We ask which of 10 crystals that contain indium has a minimum direct gap of 0.314 eV, within 0.020 eV. The minimum direct gap is calculated with optB86b-vdW in VASP 6.6.1, one candidate at a time. The structures used here had previously been relaxed with PBE+D3(BJ). The known mean atomic mass of each candidate is shown below.

| candidate | mean atomic mass (u) |
|---|---|
| In8Se7S (P3m1) | 93.96 |
| InTe (P-6m2) | 121.21 |
| In2SeS (P-3m1) | 85.17 |
| GaInSe2 (P6_3mc) | 85.62 |
| InAgI2Br2 (P2/m) | 106.05 |
| GaInSe2 (P3m1) | 85.62 |
| InSe (P-6m2) | 96.90 |
| Ga3InSe4 (P3m1) | 79.98 |
| InS (P6_3/mmc) | 73.44 |
| In4Se3S (P3m1) | 91.03 |

Within crystals that contain indium, earlier results link a higher mean atomic mass to a smaller minimum direct gap in most cases, which offers a guide for the search.

1. The search starts with InSe, whose minimum direct gap is found to be 0.233 eV.
2. That falls short of the target, which points to a lower mean atomic mass. The next candidate is In4Se3S (91.03 u), and it yields 0.319 eV.

The search thus ends with this crystal, which matches the target of 0.314 eV within the tolerance. In total it took two runs.